On the choice of biaxial strain in the (001) plane for a given density of SnO2 (rutile)

This search seeks the biaxial strain in the (001) plane for which SnO2 (rutile) has a density of 6.577 g/cm³, with a tolerance of 0.010 g/cm³. Each run is a MACE-MPA-0 calculation performed in MACE. Within this study, a crystal can be evaluated at -1, 0, +1 and +2 % only.

The initial setting is 0 %. This gives 6.656 g/cm³. The result up to this point is too high. Given that stretching a crystal usually lowers its density, the setting +1 % is examined next. It gives 6.571 g/cm³. The target of 6.577 g/cm³ is thereby met within the tolerance, and the search stops here.